Screening crystals of three elements for a wanted value of formation energy

I search 14 crystals of three elements for a formation energy of −1.226 eV/atom, allowing 0.080 eV/atom. One candidate at a time, I compute the formation energy with r2SCAN in the unnamed plane-wave code. For every candidate the mean atomic mass is known beforehand:

```
candidate  structure  mean atomic mass (u)
AlNi2O4       spinel                    30
Zr2Hf2O       P4/mmm                   111
In2AsP         I-42d                    84
TiTaW2          Cmm2                   149
Al2NiPt       I4/mmm                    77
Cr2MoGe6        C222                    71
In4Cu7Au        P2/m                    92
CdPbS2          C2/m                    96
KTe2O6         Fd-3m                    43
OsTeSe        Pmn2_1                   132
LiGaO2      P6_3/mmc                    27
AlB3N4         P-43m                    14
Al5NiCu4          Cm                    45
Mg2NiO3         Immm                    26
```

I choose using a trend from earlier results for crystals of three elements: where the mean atomic mass is higher, the formation energy is mostly higher as well. For AlNi2O4, my first candidate, I obtain −1.861 eV/atom. Too low. I move to a higher mean atomic mass and choose Cr2MoGe6 (71 u), which gives 0.159 eV/atom. The straight line through the last two results crosses the target at a mean atomic mass of about 43 u. I therefore calculate KTe2O6 (43 u), which gives −1.235 eV/atom. This crystal meets the requirement, and the search ends.